Question: which of 10 crystals of space group Pmn2_1 reaches a minimum optical phonon frequency of 118 cm⁻¹, to within 3 cm⁻¹? Candidates are run one after another with MACE-MPA-0 in MACE 0.3.16. The volume per atom of every candidate is already known from earlier calculations:

```
candidate   volume per atom (Å³)
Mn2PtRuSb2                 17.90
CoPtGe2                    15.02
HfNiSi2                    14.03
TiWO5                      13.71
HfWO5                      14.73
NiIrSi2                    13.44
Zn2TeSe                    26.61
Ti2CoNiSi2                 13.18
Mn2SiB                     10.12
Ti2Ni2SiGe                 13.70
```

Earlier results for crystals of space group Pmn2_1 show that those with a larger volume per atom mostly have a lower minimum optical phonon frequency. This helps decide which candidate to try next.

A first calculation for Ti2Ni2SiGe gives a minimum optical phonon frequency of 102 cm⁻¹. That is too low, so next comes a crystal with a smaller volume per atom: Ti2CoNiSi2, at 13.18 Å³. It gives 119 cm⁻¹. So this is the crystal we were looking for.